Target mean nearest-neighbour distance among crystals of space group I-4m2 that contain tellurium

Search over 11 crystals of space group I-4m2 that contain tellurium for a mean nearest-neighbour distance of 3.06 Å within 0.02 Å. Method: PET-OMat-S in UPET 0.3.1, one candidate per run. The mean atomic mass, already known, is listed for each candidate:

| candidate | mean atomic mass (u) |
|---|---|
| Mg2HgTe3 | 105.33 |
| Cd5TeSe2S2 | 91.17 |
| Zn2CdTe3 | 104.33 |
| Hg5Te4Se | 159.23 |
| Zn5TeSe2S2 | 67.66 |
| GeP2Te4 | 92.14 |
| Cd3TeS2 | 88.16 |
| ScGeBiTe4 | 119.57 |
| GeBi2Te4 | 143.00 |
| GeBiSbTe4 | 130.54 |
| Hg5Te2S3 | 135.43 |

In earlier results for crystals of space group I-4m2 that contain tellurium, mean atomic masses and mean nearest-neighbour distances mostly rise together, a higher mean atomic mass going with a larger mean nearest-neighbour distance. This guides the choice.

1. First: Zn2CdTe3, giving 2.72 Å.
2. The result is too low. GeBi2Te4, with the higher mean atomic mass of 143.00 u, follows and gives 3.05 Å.

The result meets 3.06 Å within the tolerance, and this crystal is the one looked for.